At which biaxial strain in the (0001) plane does the band gap of ZnSnO3 (R3c) reach 1.168 eV, to within 0.005 eV? Calculations with PBE in Quantum ESPRESSO are used to find out. Runs are possible at -3.6, -2.4, -1.2 and 0 % and at no other settings.

The first run, at 0 %, gives 1.083 eV.

With the first run already at an end of the range and its value too low, there was just one direction left to go. Moving that way to −2.4 % gave 1.166 eV.

The value lies inside the tolerance, so the search finishes with two runs.